To find the strain along [001] under uniaxial stress giving MnCoPd3Pt3 (P-4m2) a volume per atom of 14.765 Å³ (tolerance 0.005 Å³), a series of PBE calculations was carried out in the unnamed plane-wave code. The settings open to calculation are limited to -3.6, -2.4, -1.2 and 0 %.

The search begins at 0 %, which gives 14.838 Å³. At this stage the result is too high. It is known that stretching a crystal usually gives it more volume, so the search moved to -1.2 %, which gave 14.799 Å³. A straight line through the last two runs reaches the target at about -2.2 %. The nearest available setting is -2.4 %, which gives 14.765 Å³. This lies within the tolerance, so the search ends here.